At what pressure does the lattice parameter c of Th2BiN2 (I4/mmm) come to 13.946 Å, within 0.020 Å? The runs below, done with r2SCAN in the unnamed code, answer this. I should say that runs are possible at 0, 1, 2 and 4 GPa and at nothing in between.

The first run, at 0 GPa, gave 14.141 Å.

Up to now the value is too high. It is known that pressure usually shortens the lattice parameters. Following that, the search moves on to 2 GPa, where the result is 13.937 Å.

That meets the target within the tolerance, so there was no need to go further. In all, the search used two runs.

An interpolation between the runs suggests that exactly 13.946 Å would be reached near 1.91 GPa.